Among 10 crystals that contain titanium, we searched for one with a formation energy of -0.777 eV/atom to within 0.060 eV/atom. Each candidate was calculated in turn with PBEsol as implemented in the unnamed plane-wave code.

The volume per atom of each candidate is known from earlier calculations and is listed below.

| candidate | structure | volume per atom (Å³) |
|---|---|---|
| TiMoN2 | C2/m | 9.605 |
| ZrTi3N4 | P-6m2 | 9.924 |
| TiTa2CN2 | Pm | 11.103 |
| TiNbCo4 | F-43m | 11.978 |
| Ti2TaBi | P4/mmm | 18.354 |
| TiAl2Pt | Heusler | 14.754 |
| Hf3TiN4 | P-6m2 | 10.922 |
| Ti2AlCuO6 | R3 | 9.701 |
| ZrTi2VN4 | C2/m | 9.786 |
| Ti2SiC | R-3m | 12.734 |

For crystals that contain titanium, earlier results indicate that the formation energy is mostly higher where the volume per atom is larger. The choice of candidates follows this trend. The first calculation, for TiTa2CN2, gave -1.009 eV/atom. With the result below the target, we turned to Ti2SiC, whose volume per atom of 12.734 Å³ is larger. It yielded -0.804 eV/atom. It is therefore the crystal that was looked for. The search required two runs.